Finding the biaxial strain in the (010) plane that sets the density of Ba3SrBi2 (Immm)

Goal: find the biaxial strain in the (010) plane that gives Ba3SrBi2 (Immm) a density of 5.68 g/cm³, to within 0.01 g/cm³. Each run is a PBE calculation in VASP. Calculations exist for -1.5, -0.75, 0, +0.75 and +1.5 % and for no other settings.

At 0 %, the first run gives 5.63 g/cm³. So far the result is too low. We know that stretching a crystal usually lowers its density. This points to −0.75 %, which gives 5.68 g/cm³. The value is close enough. The search ends after two runs.